We ask at which biaxial strain in the (001) plane the band gap of In2SiGeO7 (Cm) reaches 4.228 eV, within 0.020 eV. HSE06@PBE calculations in GPAW answer this. Structural relaxation was done separately, with PBEsol. Calculations are available only at 0, +1.2, +2.4 and +3.6 %.

A first run at +1.2 % yields 4.147 eV.

The value lies below the target. A second run, at +2.4 %, gives 4.022 eV and shows the direction.

Drawing a straight line through the last two results points to about +0.4 %. At the nearest setting, 0 %, the result is 4.240 eV.

This value is close enough to 4.228 eV. The search is complete after three runs.